# Identifying a crystal with a specified band gap among crystals of three elements

This section reports on a search among 15 crystals of three elements for one with a band gap of 2.425 eV, with a tolerance of 0.300 eV. Each candidate is calculated in turn with GLLB-SC in GPAW 26.7.0. The geometries were not relaxed in the present calculations. They had been relaxed earlier with HSE06. The mean atomic mass of each candidate is already known and is listed in the following table.

```
candidate	mean atomic mass (u)
Pt8SeS7 (P1)	116.50
ZnSiAs2 (I-42d)	60.83
BaSnF6 (R-3m)	46.25
MgSiAs2 (I-42d)	50.56
Ca2SiO4 (I4/mmm)	24.61
CaSiO3 (cubic perovskite)	23.23
MgCdS2 (P3m1)	50.21
CuScO2 (R-3m)	35.12
AlInAs2 (P3m1)	72.91
ZrTiO4 (Pmma)	33.85
GaAgTe2 (I-42d)	108.20
In2Ge2O7 (C2/m)	44.26
InAgO2 (R-3m)	63.67
ScCuS2 (R-3m)	43.16
HfSiO4 (I4_1/amd)	45.10
```

Earlier results for crystals of three elements show that those with a higher mean atomic mass mostly have a smaller band gap, and this guides the choice of candidates. The search started from ZnSiAs2, for which the calculated band gap is 2.002 eV. The last result is too low, so a crystal with a lower mean atomic mass was taken next: MgSiAs2, with a mean atomic mass of 50.56 u. It gave 2.231 eV. This identifies the crystal sought, and no further candidates need to be examined.